Here it is shown how one of 9 films with (0001) faces that contain scandium can be found with a work function within 0.04 eV of 3.56 eV. Each calculation is made with PBEsol in VASP and covers a single candidate.

For each candidate, the mean nearest-neighbour distance has been calculated before. The values are as follows.

```
candidate,crystal structure,film,mean nearest-neighbour distance (Å)
Sc2Se2O(0001),–,"7 Å, Se at the surface",2.397
ScCd3(0001),–,"10 Å, Cd at the surface",2.997
Sc2S2O(0001),–,"7 Å, S at the surface",2.320
Mg3Sc2Cd3(0001),–,"10 Å, Mg at the surface",2.990
Sc2Cd3Ag3(0001),–,"10 Å, Ag at the surface",2.863
Sc2Zn3Cd3(0001),–,"10 Å, Zn at the surface",2.810
Sc2Zr3(0001),–,"13 Å, Sc at the surface",3.093
Sc(0001),hcp,12.7 Å,3.124
LiSc(0001),–,"10 Å, Sc at the surface",3.053
```

Earlier results for films with (0001) faces that contain scandium show that those with a larger mean nearest-neighbour distance mostly have a smaller work function. This is used to guide the choice of the next candidate. To begin with, the work function of Sc2Se2O(0001) is calculated. It is 4.82 eV. A larger mean nearest-neighbour distance should bring the value down, so ScCd3(0001) is chosen, with 2.997 Å. Its result is 4.01 eV. This result is too high, so a crystal with a larger mean nearest-neighbour distance is chosen next: Sc(0001), whose mean nearest-neighbour distance is 3.124 Å. It gives 3.54 eV. This result lies within the tolerance, and the search among the crystals is stopped here after three runs.